# A target formation energy among crystals of three elements

Calculations with r2SCAN in the unnamed code are run on 11 crystals of three elements in turn. The aim is a formation energy of -0.985 eV/atom. The tolerance is 0.080 eV/atom. The following table lists the mean atomic mass of the candidates, which is already known.

| candidate | mean atomic mass (u) |
|---|---|
| Ti2PdSi2 (P4/mbm) | 52 |
| Ga7Sb3As4 (R3m) | 82 |
| Ni3CuSn2 (P-6m2) | 80 |
| InAlN2 (Cm) | 42 |
| ScHfN2 (R-3m) | 63 |
| Zr2NbN3 (P-3m1) | 53 |
| Al2PtRu (P4/mmm) | 88 |
| Zr4NbO10 (Immm) | 41 |
| Zr3TiRe8 (P3m1) | 151 |
| Zr3WSi2 (Fmm2) | 86 |
| Na2MoO4 (spinel) | 29 |

Earlier results for crystals of three elements show that those with a higher mean atomic mass mostly have a higher formation energy. This guides the choice of candidates.

1. The first candidate is Zr3TiRe8. Its formation energy comes out as -0.371 eV/atom.
2. This result is too high. The next candidate therefore has a lower mean atomic mass. It is Al2PtRu, with a mean atomic mass of 88 u. Its result is -1.014 eV/atom.

This crystal is the one that was looked for. The search ends here.